Using G0W0@PBE in VASP 6.6.1, we searched for the pressure at which ZrTiO4 (P-4m2) has a minimum direct gap of 4.022 eV, within 0.004 eV. The crystal structures had been relaxed beforehand with PBEsol. Only 0, 2.5, 5 and 10 GPa are available as settings for the runs.

We started at 5 GPa. This gives 3.980 eV.
Too low. The next run, at 2.5 GPa, shows which way to go: it gives 3.965 eV.
From a straight line through the last two results, the target lies at about 12.0 GPa. At 10 GPa, the closest setting, the value is 4.023 eV.
This is within the tolerance, and the search ends.